# Tuning the lattice parameter c of Au4SnPbP4 (Amm2) by pressure

The task is to determine the pressure that brings the lattice parameter c of Au4SnPbP4 (Amm2) to 11.31 Å, allowing a deviation of 0.01 Å. Each run is a PET-MAD-S 1.6 calculation in UPET. Consider only 0, 1, 2 and 4 GPa, since runs at any other setting are not possible here.

The run at 0 GPa returns 11.42 Å. The value so far is too high. Since pressure usually shortens the lattice parameters, the next setting is 2 GPa. It gives 11.36 Å. A straight line through the last two runs reaches the target at about 3.7 GPa. The nearest available setting is 4 GPa, which gives 11.31 Å. The tolerance is satisfied, and the search is complete.